**Search for a target Debye temperature among crystals of space group Pm-3**

Calculations with PET-OMat-S in UPET were used to find which of 16 crystals of space group Pm-3 has a Debye temperature of 233 K, within 10 K. We calculated one candidate at a time.

Earlier calculations provide the volume per atom for every candidate. These values are given in the following table.

```
candidate,volume per atom (Å³)
Mn6FeNi,10.85
Nb6SnPb,19.21
Nb6BiSb,19.22
CoNiMo6,14.50
AlPtMo6,15.53
V6CoRh,13.11
Cr6GaPb,13.33
Ta6GaPb,18.48
Nb6AlIr,17.50
Nb6SiPb,18.19
Nb6CoRh,16.93
V6PtSi,13.42
Hf6AlSn,21.23
Nb6AlIn,18.34
Cr6InSi,12.73
Mo6SiGe,14.97
```

Among crystals of space group Pm-3, a larger volume per atom mostly goes with a lower Debye temperature, according to earlier results. We use this to guide the search.

The first calculation, for Cr6InSi, gave 495 K. With the result above the target, we turned to Nb6BiSb, whose volume per atom of 19.22 Å³ is larger. It yielded 267 K. The value was too high. The next candidate, Hf6AlSn, has a larger volume per atom of 21.23 Å³, and it gave 237 K. It is therefore the crystal that was looked for. The search required three runs.